**Searching crystals of space group P4mm that contain oxygen for a target electronic permittivity**

Among 11 crystals of space group P4mm that contain oxygen, we want one whose electronic permittivity comes to 5.85, within 0.10. Calculations run one candidate at a time with PBE+D3(BJ) in VASP. Below is the band gap of each candidate, as found in earlier calculations.

```
candidate,band gap (eV)
LuScCl2O2,3.99
LuScBr2O2,3.49
CaSnO2,1.43
LiSbO2,1.28
LuScI2O2,2.08
Sb2IBrO2,1.24
MgGeO3,1.32
ZnPb3O4,1.57
Bi2IBrO2,1.59
AlBiO3,1.96
TlSbO2,1.14
```

Earlier results for crystals of space group P4mm that contain oxygen show that those with a larger band gap mostly have a lower electronic permittivity, which helps choose where to look next.

We start with TlSbO2, which gives an electronic permittivity of 7.41. The result is too high, so the next band gap should be larger. LuScI2O2 has 2.08 eV. It gives 5.48. From a straight line through the last two results, the target lies at a band gap of about 1.90 eV. The best match left is AlBiO3, with 1.96 eV, and it gives 5.79. That matches the target of 5.85, and the search ends after three runs.